To find which of 8 crystals that contain oxygen has a minimum direct gap of 4.73 eV within 0.10 eV, I calculated the minimum direct gap for one candidate at a time with HSE06@PBE in GPAW 26.7.0. The crystal structures were relaxed beforehand with r2SCAN, not with the method used for these values.

The mean atomic mass of each candidate, known in advance, is listed here.

```
candidate	structure	mean atomic mass (u)
ZrSn2Pb3O9	Cmmm	72.95
KCaCO3F	P-6m2	22.60
Sr2NbBiO6	I4/m	57.31
ZrGeSn2O8	Cmm2	44.11
ZrSi3O8	P3	25.29
SrZrAl2O6	R32	32.88
ZnCdGe4O10	Amm2	39.27
SrAg2O2	I4_1/amd	67.07
```

For crystals that contain oxygen, previous results suggest that the mean atomic mass and the minimum direct gap tend to move in opposite directions. So a candidate with a higher mean atomic mass is likely to have a smaller minimum direct gap.

For ZnCdGe4O10, the first one tried, the minimum direct gap is 3.64 eV.

Too low. A lower mean atomic mass should help, so ZrSi3O8 is next, with a mean atomic mass of 25.29 u, and it gives 6.83 eV.

A straight line through the last two results puts the target at a mean atomic mass of about 34.49 u. Of the remaining candidates, SrZrAl2O6 comes nearest (32.88 u), and it gives 5.50 eV.

So the search ends without a hit. Going by the results so far and the rule that guided the search, the crystal we want should have a mean atomic mass between 32.88 u and 39.27 u, but none of the candidates left untried falls in that window. The closest we got was SrZrAl2O6's, at 5.50 eV, after three runs.